The aim was to find which of 14 crystals that contain tin had an effective hole mass of 0.9 mₑ, within 0.1 mₑ. The effective hole mass was calculated for one candidate at a time with r2SCAN+rVV10 in VASP.

Values of the band gap from earlier calculations are given below for all candidates.

| candidate | structure | band gap (eV) |
|---|---|---|
| SnAsBr | P3m1 | 0.50 |
| GeSnSe2 | Pm | 0.88 |
| Li2MgSnS4 | Pc | 3.04 |
| SnPbSeS | Amm2 | 0.80 |
| SrSnS3 | P6_3mc | 0.44 |
| NaScSn2O6 | P4/mmm | 2.38 |
| Sn3Sb6Te7Se5 | P1 | 0.35 |
| SnPbCl4 | R-3m | 2.46 |
| MgSn5S6 | P4mm | 0.36 |
| ZnSnTe2 | P-6m2 | 0.96 |
| TiSnPb2O6 | P4/mmm | 2.17 |
| GeSnSeS | Pc | 1.03 |
| GeSnTeS | R3m | 0.46 |
| GeSnS4 | P-3m1 | 0.95 |

The candidates were ordered using earlier results for crystals that contain tin: in those, a larger band gap mostly meant a larger effective hole mass.

1. First, NaScSn2O6 was calculated: 1.5 mₑ.
2. The value was above the target. A smaller band gap was needed, and GeSnSeS, at 1.03 eV, gave 0.8 mₑ.

This was the crystal that was sought, and the search stopped after two runs.